Finding a wanted band gap among crystals that contain zinc

I used WC in FLEUR to find which of 12 crystals that contain zinc reaches a band gap of 0.746 eV. The tolerance was 0.060 eV, and each run covered one candidate. I took structures that had already been relaxed with PBE. Below is the mean atomic mass of each candidate, known before the search.

```
candidate          mean atomic mass (u)
ZnCdTeSe (R3m)                    96.09
Zn4CdS5 (R3m)                     53.42
ZnCdSeS (Pmm2)                    72.21
ZnCuSi (P-62m)                    52.34
Zr2HfZn (Heusler)                106.58
ZnInPt6 (P4/mmm)                 168.84
ZnCd3SeS3 (P3m1)                  72.22
MgZn4GaOs2 (R-3m)                 92.00
Lu2ZnS4 (spinel)                  77.65
Zn4HgS5 (R3m)                     62.24
MgZnO2 (P4/mmm)                   30.42
Mg3ZnO4 (I4/mmm)                  25.29
```

Among crystals that contain zinc, a higher mean atomic mass mostly goes with a smaller band gap. That is what earlier results show. It guided my choice here. The search began with Zr2HfZn. That gives 0.000 eV. Too low, so I picked ZnCdSeS, whose mean atomic mass is lower at 72.21 u. Its result is 0.727 eV. This is the one. The search among the crystals stops here.